For CoRu4 (R-3m), the biaxial strain in the (0001) plane is varied until the maximum atomic spin moment lies within 0.010 μB of 1.405 μB. The maximum atomic spin moment at each setting is calculated with PBE in Quantum ESPRESSO 7.5. Runs are available only at -2.4, -1.2, 0, +1.2 and +2.4 %.

Run 1 at 0 %: 1.474 μB. Since the result lies above the target and the direction of change is not yet known, a second run follows at +1.2 %: 1.534 μB. The last two results, joined by a straight line, point to about -1.4 %. We run the nearest available setting, -1.2 %, and obtain 1.409 μB. The search is complete after three runs, since this value is within the tolerance.

The runs described above are summarized below in chronological order.

| strain (%) | max. spin moment of an atom (μB) |
|---|---|
| 0 | 1.474 |
| 1.2 | 1.534 |
| -1.2 | 1.409 |